**Finding the biaxial strain in the (010) plane that gives Si7Ge (Cm) a target density**

Calculations with r2SCAN, done in VASP 6.6.1, are used to find the biaxial strain in the (010) plane at which the density of Si7Ge (Cm) comes to 2.758 g/cm³, within a tolerance of 0.007 g/cm³. For reference, the available settings are -1.6, -0.8, 0, +0.8 and +1.6 %, and no others.

We begin at +1.6 %, which gives 2.672 g/cm³. It is known that stretching a crystal usually lowers its density. With the current value too low, the next setting to try is 0 %, which yields 2.739 g/cm³.

A linear estimate based on the two most recent runs points to about -0.45 %. Running at the nearest setting, -0.8 %, gives 2.773 g/cm³. Neither -0.8 % nor 0 % gives a result within the tolerance, although the target of 2.758 g/cm³ lies between them and they are neighbours. The closer of the two is -0.8 %, at 2.773 g/cm³. Linear interpolation puts the target at about -0.45 %.